To find the biaxial strain in the (100) plane at which the strain normal to the plane of Zr2TaMoC4 (C2/m) comes to 0.865 % (within 0.200 %), I did a series of PET-OMat-S calculations with UPET. Only -3, -1.5, +1.5 and +3 % are available as settings for these runs.

At +3 %, the first result was −2.098 %. With the current value too low, and given that a crystal that is stretched in a plane usually gets thinner across it, the sensible next step was +1.5 %. It produced −1.041 %. The last two runs, joined by a straight line, point to roughly −1.2 %. I used −1.5 %, the closest available, and it gave 1.004 %. With that, the target of 0.865 % is met within the tolerance, and the search is done.